## Search for a target maximum zone-centre phonon frequency without LO shift among crystals of space group Pm-3m

Out of 14 crystals of space group Pm-3m, I wanted one whose maximum zone-centre phonon frequency without LO shift came to 316.5 cm⁻¹ within 20.0 cm⁻¹. I ran PBEsol calculations in GPAW, one candidate after another.

For each candidate, the mean nearest-neighbour distance from earlier calculations is shown in the table.

```
candidate	mean nearest-neighbour distance (Å)
Sr4SeS3	3.02
Y3InC	2.63
Lu3TlC	2.55
Ca3BiP	2.90
Ca3BiN	2.63
GaFe3C	2.02
InFe3C	2.07
Ti3AlGe	2.50
Sc3TlC	2.43
MgNi3C	2.04
Ca3ZnO4	2.33
Ba3GeTe4	3.39
Mn3AlC	2.04
AlFe3C	2.02
```

For crystals of space group Pm-3m, a larger mean nearest-neighbour distance had mostly gone with a lower maximum zone-centre phonon frequency without LO shift in earlier results. I chose candidates with that in mind. First I calculated Lu3TlC. Its maximum zone-centre phonon frequency without LO shift was 392.2 cm⁻¹. That was too high, so I took a crystal with a larger mean nearest-neighbour distance next: Y3InC, with a mean nearest-neighbour distance of 2.63 Å. It gave 310.1 cm⁻¹. That was within the tolerance of the target, so this crystal was the one I was looking for.